Reaching a target strain normal to the plane in SiC (R3m) by adjusting the biaxial strain in the (0001) plane

We seek the biaxial strain in the (0001) plane at which SiC (R3m) has a strain normal to the plane of -0.417 %, to within 0.040 %. The answer comes from PBEsol calculations run in VASP 6.6.1. No settings other than -2, -1, +1 and +2 % can be run.

A first run at +1 % gives -0.206 %. So far the value is too high. The relevant fact is that a crystal that is stretched in a plane usually gets thinner across it. Accordingly, +2 % is tried next. Its result is -0.403 %. The target of -0.417 % is thus met within the tolerance. The search ends after two runs.